## Finding the biaxial strain in the (11-20) plane that gives SiGe (R-3m) a target density

I wanted to find the biaxial strain in the (11-20) plane at which SiGe (R-3m) has a density of 3.961 g/cm³, give or take 0.005 g/cm³, and used PBEsol in VASP to get there. For this I'm restricted to runs at -1.5, -1, -0.5 and 0 %.

At -1.5 % the first calculation gives 4.022 g/cm³. So far the value is too high. We know that stretching a crystal usually lowers its density, so the next setting I tried was -1 %. It gave 3.992 g/cm³. From a linear estimate on the last two runs, the target should be at about -0.48 %. I went with -0.5 %, the nearest option, and it gives 3.962 g/cm³. So -0.5 % does it, with 3.962 g/cm³, close enough to 3.961 g/cm³. It took three runs.

Here are all the runs I just described, in the order I made them:

| strain (%) | density (g/cm³) |
|---|---|
| -1.5 | 4.022 |
| -1 | 3.992 |
| -0.5 | 3.962 |